Which of 11 crystals that contain nitrogen has an effective electron mass of 0.213 mₑ, within 0.020 mₑ? To answer this, I calculated the effective electron mass of one candidate after another with mBJ in VASP. The crystal structures had been relaxed with PBEsol before these calculations. The table below gives the minimum direct gap of every candidate, taken from earlier calculations.

<table>
<tr><th>candidate</th><th>minimum direct gap (eV)</th></tr>
<tr><td>InBN2 (P3m1)</td><td>1.5</td></tr>
<tr><td>GaBN2 (R3m)</td><td>4.2</td></tr>
<tr><td>ScGaN2 (R-3m)</td><td>3.8</td></tr>
<tr><td>Mg2GeSnN4 (Pc)</td><td>3.1</td></tr>
<tr><td>GeSn5N8 (Pm)</td><td>1.4</td></tr>
<tr><td>AlIn2N3 (Cm)</td><td>1.6</td></tr>
<tr><td>Sc5AlGaN7 (Cm)</td><td>2.0</td></tr>
<tr><td>Ge2SiN4 (P2_1/m)</td><td>4.3</td></tr>
<tr><td>MgGa2GeN4 (Pmm2)</td><td>2.3</td></tr>
<tr><td>GaNO4 (I-4)</td><td>7.6</td></tr>
<tr><td>Ge5SnN8 (Pm)</td><td>2.8</td></tr>
</table>

Among crystals that contain nitrogen, a larger minimum direct gap has mostly gone with a larger effective electron mass in earlier results, and I chose candidates accordingly.

For the first candidate, ScGaN2, the calculation gives 0.617 mₑ.

Because this is too high, I picked GeSn5N8 next, with a smaller minimum direct gap (1.4 eV). The calculation yields 0.199 mₑ.

With this result, the crystal meets the target value 0.213 mₑ, and no further candidates were needed.